## Tuning the biaxial strain in the (10-10) plane to reach a chosen minimum direct gap in La2SeO2 (P-3m1)

Here is the question. At which biaxial strain in the (10-10) plane does the minimum direct gap of La2SeO2 (P-3m1) reach 2.489 eV, within 0.007 eV? We answer it with PBEsol calculations in VASP. There are runs at -0.5, 0, +0.5 and +1 %. Those are the only settings we can use.

The search begins at +0.5 %, which gives 2.426 eV.

That is too low. One run does not tell us which way to go, so we try −0.5 %. It gives 2.507 eV.

The target lies between the results at −0.5 % and +0.5 %. So we try 0 %, which is in between. It gives 2.488 eV.

This meets the target 2.489 eV within the tolerance. No more runs are needed.

Interpolating between the runs, exactly 2.489 eV would come at about −0.026 %.

Below is the full list of runs. Each row is one run, in the order it was made.

\begin{tabular}{lr}
\hline
strain (\%) & minimum direct gap (eV) \\
\hline
0.5 & 2.426 \\
-0.5 & 2.507 \\
0 & 2.488 \\
\hline
\end{tabular}